## Finding the biaxial strain in the (010) plane that gives Ca3MgF8 (Cmmm) a chosen volume per atom

The question is at which biaxial strain in the (010) plane the volume per atom of Ca3MgF8 (Cmmm) reaches 12.191 Å³. A tolerance of 0.030 Å³ is allowed. Calculations with PBEsol in SIESTA 5.4.2 answer it. The search is limited to the settings -3, -2, -1 and 0 %.

We start at 0 %. The result is 12.547 Å³. The value so far is too high. We know that stretching a crystal usually gives it more volume. The next setting is therefore -2 %. It gives 12.181 Å³. That lies within the tolerance. The search took two runs. An interpolation between the runs puts exactly 12.191 Å³ at about -1.95 %.